Identifying a crystal with a given Debye temperature among crystals of four elements

Which of 12 crystals of four elements has a Debye temperature of 508.4 K, within 10.0 K? The Debye temperature is calculated for one candidate at a time with PET-OMat-S in UPET 0.3.1. Earlier calculations provide the mean nearest-neighbour distance for every candidate. These values are collected below.

\begin{tabular}{lr}
\hline
candidate & mean nearest-neighbour distance (Å) \\
\hline
Li4SiGeSe6 (Cm) & 2.39 \\
Zr2Hf4C5N (Cm) & 2.31 \\
Ni4PtSi2Ge (Pmm2) & 2.38 \\
MgZnCd2S4 (Cm) & 2.44 \\
TaNb2VO8 (Cmm2) & 2.02 \\
NiRuSiGe (P2\_1) & 2.39 \\
Li12ReMoN8 (P-4m2) & 1.98 \\
CoNiIrSi6 (I4mm) & 2.35 \\
FeCoNiPd (Pmmm) & 2.56 \\
CoNi4Pd2Pt (P4mm) & 2.52 \\
ZrMn2SnO6 (R3) & 2.08 \\
TaWMoAs3 (R3) & 2.58 \\
\hline
\end{tabular}

In crystals of four elements, as earlier results show, those with a larger mean nearest-neighbour distance mostly have a lower Debye temperature. The search is directed accordingly.

Starting with FeCoNiPd, we obtain a Debye temperature of 427.2 K. Because this is too low, the search moves to MgZnCd2S4, a crystal with a smaller mean nearest-neighbour distance of 2.44 Å. Its result is 269.7 K. The calculation for MgZnCd2S4 does not follow the rule of thumb, since the result moves away from the target. Other factors besides the mean nearest-neighbour distance matter, so we continue. Since the result is too low, the next candidate should have a smaller mean nearest-neighbour distance. We choose ZrMn2SnO6, with 2.08 Å, and obtain 512.8 K. With this result, the crystal sought has been found, after three runs in total.